At which biaxial strain in the (001) plane does the density of Mg3ZnO4 (Pm-3m) come to 4.510 g/cm³, within 0.010 g/cm³? Calculations with PET-MAD-S 1.6, performed in UPET, are used to answer this. Only the following settings can be evaluated: -3, -2, -1 and 0 %.

An initial run is made at 0 % and gives 4.472 g/cm³. At this stage the result is too low. It is known that stretching a crystal usually lowers its density. The search therefore moves to -1 %, where the value is 4.531 g/cm³. The search ends without a setting that satisfies the tolerance. Between the adjacent settings -1 % and 0 % the result crosses 4.510 g/cm³, but neither value is close enough. Of the two, -1 % comes closest with 4.531 g/cm³. Interpolating linearly, the target would be reached at about -0.6 %.